**Finding the biaxial strain in the (0001) plane at which Si3C (R3m) reaches a target strain normal to the plane**

Using PBE in VASP, we search for the biaxial strain in the (0001) plane at which the strain normal to the plane of Si3C (R3m) equals 1.7 % within 0.2 %. The settings you can choose from are -2.4, -1.2, +1.2 and +2.4 %, and nothing in between can be run.

At -1.2 %, the first calculation gives 0.9 %. So far the value is too low. Since a crystal that is stretched in a plane usually gets thinner across it, the next run uses -2.4 %, which gives 1.8 %. That meets the target of 1.7 % within the tolerance, and the search ends. For exactly 1.7 %, interpolating between the runs gives a setting of about -2.27 %.